### Pressure required for a target band gap in TaCu3As2I2 (Cmm2)

The aim is the pressure at which TaCu3As2I2 (Cmm2) has a band gap of 0.310 eV, within 0.020 eV. Runs with PBEsol in VASP are used to find it. The available settings are limited to 0, 1.5, 3 and 6 GPa.

The first run, at 0 GPa, gives 0.419 eV. The starting setting lay at the limit of the range, and its value exceeded the target. All remaining candidates lay on one side of it. 3 GPa was tried next and gave 0.206 eV. A linear estimate from the last two results puts the target near 1.5 GPa. The closest setting is 1.5 GPa, which gives 0.316 eV. This is within the tolerance. The search ends after three runs.

The following table gives every run described above, in order of execution.

| pressure (GPa) | band gap (eV) |
|---|---|
| 0 | 0.419 |
| 3 | 0.206 |
| 1.5 | 0.316 |